SevenNet-l3i5 calculations in SevenNet 0.13.0, done one candidate at a time, are used to find which of 12 crystals that contain cobalt has a density within 0.100 g/cm³ of 8.238 g/cm³.

We already have the mean atomic mass for each crystal, as follows.

| candidate | mean atomic mass (u) |
|---|---|
| CoNi3 (P6_3/mmc) | 58.75 |
| Co3NiSi3Ge (R3) | 49.05 |
| Co2MoB4 (Immm) | 36.72 |
| MnCo2MoP2 (Pmn2_1) | 55.12 |
| FeCoNi (P3m1) | 57.82 |
| MnCoB2 (I-4m2) | 33.87 |
| CoAs (Pnma) | 66.93 |
| CrCoB2 (Pmn2_1) | 33.14 |
| CoNiPt2Ir4Si8 (Cm) | 93.83 |
| Ti4CoNiCu2 (P4mm) | 54.52 |
| CoNi2RuSi8 (P2/m) | 41.84 |
| MnCoCu3Pd3 (Pmm2) | 77.97 |

For crystals that contain cobalt, earlier results suggest that the density is mostly higher where the mean atomic mass is higher. We use this as a guide.

The first candidate is MnCoB2, and its density comes out as 7.021 g/cm³. The result is too low. Going to a higher mean atomic mass leads us to CoNi2RuSi8 (mean atomic mass 41.84 u), with a result of 5.119 g/cm³. The result for CoNi2RuSi8 moved away from the target, against the rule of thumb, so the mean atomic mass is not the only factor. We continue the search. Because the last result is too low, the next choice is MnCoCu3Pd3, a crystal with a higher mean atomic mass (77.97 u). It gives 9.484 g/cm³. We next take CoAs, whose mean atomic mass of 66.93 u is closest to the linear estimate of 67.66 u from the last two results. It gives 8.269 g/cm³. With this result inside the tolerance, the search stops here, after four runs.